Search over 13 crystals of three elements for a refractive index of 2.13, to within 0.05. Calculations: PBEsol in VASP, one crystal at a time. From previous calculations, the band gap of each candidate is as follows.

```
candidate  structure  band gap (eV)
SrCa3Se4       Pm-3m          1.909
Cs4HF3         Pm-3m          2.633
LiYF4         I4_1/a          7.991
Mg5CdSe6        P3m1          1.737
GaInO3      P6_3/mmc          1.507
LaPO4       I4_1/amd          5.032
LiBrO3           R3m          3.563
ZrCdO3           R32          2.429
Al8As7P         Pmm2          1.266
Li3BrCl2        Immm          5.402
Ba2SO           R-3m          1.915
Mg3SbH3        Pm-3m          1.349
NaSnN         P6_3mc          1.054
```

Within crystals of three elements, earlier results suggest that a larger band gap mostly means a lower refractive index. Candidates picked with that in mind. Run 1: Mg3SbH3, with a refractive index of 2.66. Since the last result is too high, tried LiBrO3 (a larger band gap, 3.563 eV) and got 1.70. Linear estimate from the last two results: target near a band gap of 2.571 eV. Closest remaining candidate is Cs4HF3 (2.633 eV). Result: 1.64. The result for Cs4HF3 moved away from the target, against the rule of thumb, so band gap is not all that counts. Carrying on. Result below target. Next candidate GaInO3, whose band gap of 1.507 eV is smaller. It gives 2.13. This crystal meets the target of 2.13. Search ended after four runs.